Among 10 crystals of space group Pnma, we look for one with a band gap of 2.09 eV within 0.10 eV. PBE calculations in SIESTA handle one candidate after the other.

Earlier calculations give the formation energy of each candidate, listed below.

| candidate | formation energy (eV/atom) |
|---|---|
| Sc2PbS4 | -1.64 |
| TiSO5 | -1.96 |
| LiHgTe | -0.50 |
| LiTaO3 | -2.74 |
| SrMgO2 | -2.70 |
| TaGe2 | -0.11 |
| VGe2 | -0.08 |
| NbGe2 | -0.22 |
| BiSeI | -0.53 |
| YPt | -1.27 |

Among crystals of space group Pnma, a higher formation energy mostly goes with a smaller band gap, according to earlier results. The search uses this to pick candidates.

First, we calculate LiHgTe and obtain 0.00 eV. That is too low, so the next candidate has a lower formation energy: TiSO5, at -1.96 eV/atom. It gives 2.12 eV. That matches the target of 2.09 eV within the tolerance, and the search ends after two runs.